# Finding the pressure that gives NbC (rock salt) the wanted Fermi velocity

Here we search for the pressure that gives NbC (rock salt) a Fermi velocity of 8.204 ×10⁵ m/s, within 0.006 ×10⁵ m/s. Each run is a calculation with PBEsol in Quantum ESPRESSO. Only the settings 0, 2, 4 and 6 GPa can be used for the runs, so we have to pick from this list.

Our first run is at 2 GPa. It gives 8.248 ×10⁵ m/s.

This value is above the target. With only one run, we cannot yet tell which direction helps, so we try 4 GPa next and get 8.289 ×10⁵ m/s.

The linear estimate from the last two runs is about -0.1 GPa. The closest setting we can use is 0 GPa, which gives 8.206 ×10⁵ m/s.

This falls within the tolerance, so the search is finished.

The table below lists every run described above, in the order in which it was made.

| pressure (GPa) | mean Fermi velocity (×10⁵ m/s) |
|---|---|
| 2 | 8.248 |
| 4 | 8.289 |
| 0 | 8.206 |